**Crystals of four elements: search for a given formation energy**

Goal: find among 11 crystals of four elements a crystal whose formation energy is −0.4223 eV/atom, within 0.1000 eV/atom. Each candidate was calculated separately with PBEsol in VASP.

Each candidate's volume per atom had been calculated earlier. These values are given below.

<table>
<tr><th>candidate</th><th>structure</th><th>volume per atom (Å³)</th></tr>
<tr><td>Zn2CdTe2Se</td><td>Cm</td><td>27.915</td></tr>
<tr><td>Lu2YBiO6</td><td>P4/mmm</td><td>14.312</td></tr>
<tr><td>Hf2TiMoO8</td><td>P-4m2</td><td>10.213</td></tr>
<tr><td>In2Ag2Au3Sb3</td><td>C2/m</td><td>22.898</td></tr>
<tr><td>CsNaMnF6</td><td>F-43m</td><td>16.903</td></tr>
<tr><td>ScAl2InN4</td><td>Ama2</td><td>12.511</td></tr>
<tr><td>InBSbAs</td><td>Pm</td><td>22.621</td></tr>
<tr><td>KHf2FeO6</td><td>Pmmm</td><td>13.971</td></tr>
<tr><td>ScGaB2N4</td><td>Amm2</td><td>8.950</td></tr>
<tr><td>La2Al6AuPt</td><td>Cm</td><td>20.242</td></tr>
<tr><td>GaSbTe2S</td><td>R3m</td><td>24.998</td></tr>
</table>

We used a trend from earlier results for crystals of four elements: those with a larger volume per atom mostly have a higher formation energy. We started with ScAl2InN4, which gave −1.1257 eV/atom. The result fell short of the target, so we went to CsNaMnF6, whose volume per atom of 16.903 Å³ is larger. It gave −2.6106 eV/atom. Against the rule of thumb, CsNaMnF6 took the result further from the target. The volume per atom alone did not decide it, and we continued. Since the result was too low, we chose Zn2CdTe2Se, with a larger volume per atom (27.915 Å³). Its result was −0.4527 eV/atom. That matched the target of −0.4223 eV/atom, and no further crystals were checked.